Goal: among 10 crystals that contain indium, a crystal with a minimum direct gap of 1.758 eV (within 0.080 eV). Each candidate was run singly with r2SCAN in the unnamed code.

Known from previous calculations, the mean nearest-neighbour distance of the candidates was as follows.

```
candidate,mean nearest-neighbour distance (Å)
ZnAlInO4 (R3m),1.94
Al2Ga3InN6 (Cm),1.93
Ga2In4As3P3 (P3m1),2.49
Al2InSbAs2 (P3m1),2.55
Sc2AlIn2N5 (R-3m),2.22
In2WO6 (P4_2/mnm),1.97
Al2Ga2InP5 (Imm2),2.39
In5BN6 (P31m),1.91
InAgPBr (I2_12_12_1),2.52
InP (R-3m),2.39
```

The next candidate was chosen using earlier results for crystals that contain indium, in which a larger mean nearest-neighbour distance mostly came with a smaller minimum direct gap.

Run 1 was on Ga2In4As3P3. The minimum direct gap came to 0.403 eV.

Too low, so a crystal with a smaller mean nearest-neighbour distance was taken next: In2WO6 (mean nearest-neighbour distance 1.97 Å). It gave 2.035 eV.

Above target, so the search went to Sc2AlIn2N5, whose mean nearest-neighbour distance of 2.22 Å is larger. Result: 2.355 eV.

Against the rule of thumb, the value for Sc2AlIn2N5 moved further from the target. So the mean nearest-neighbour distance was not the only factor, and the search continued. Since the value was too high, the next candidate needed a larger mean nearest-neighbour distance. Al2Ga2InP5, at 2.39 Å, was run and gave 1.742 eV.

That matched the target of 1.758 eV within the tolerance, and the search among crystals stopped here.